At what pressure is the volume per atom of BN (P6_3/mmc) equal to 8.205 Å³, within 0.050 Å³? rev-vdW-DF2 calculations in VASP 6.6.1 give the answer. Runs are possible only at the following settings: 0, 2, 4 and 8 GPa.

A run at 0 GPa yields 8.873 Å³.

So far the result is too high. Because pressure lowers the volume per atom, the search moves to 2 GPa, which gives 8.466 Å³.

The last two results, joined by a straight line, hit the target at about 3.3 GPa. A run at 4 GPa, the nearest setting, gives 8.184 Å³.

This meets the target of 8.205 Å³ within the tolerance, and the search ends after three runs.